The question for YRh2Si2 (I4/mmm) is at which pressure its minimum optical phonon frequency reaches 130 cm⁻¹, within 1 cm⁻¹. We answer it with MACE-MPA-0 calculations in MACE 0.3.16. The calculations can only be run at the following settings: 0, 2, 4 and 6 GPa.

The search begins at 0 GPa, where the value is 126 cm⁻¹.

Since the first run, made at the end of the range, gave a value that was too low, every setting that could raise it lies on the same side. We take 2 GPa next and find 130 cm⁻¹. The result therefore meets the target of 130 cm⁻¹ within the tolerance, and we end the search.